## How the biaxial strain in the (0001) plane can be chosen to give SrHfFe2O6 (R3) a set mean nearest-neighbour distance

For SrHfFe2O6 (R3), we look for the biaxial strain in the (0001) plane that brings the mean nearest-neighbour distance to 2.028 Å, allowing a deviation of 0.001 Å, and we do so by running r2SCAN calculations in VASP 6.6.1. Here the choice is limited: a run can be performed at 0, +1, +2 and +3 %, and at no other setting.

Starting at 0 %, we obtain 2.012 Å. We know that stretching a crystal usually moves its atoms apart. With the current value too low, this points us toward +2 %, and the run there gives 2.026 Å. Since the last step helped but did not reach the target, we go further, to +3 %, where the calculation gives 2.033 Å. No available setting meets the target of 2.028 Å. It lies between the results for +2 % and +3 %, which are neighbours, but both miss the tolerance. Of these, +2 % comes closest with 2.026 Å, and linear interpolation places the target at about +2.3 %.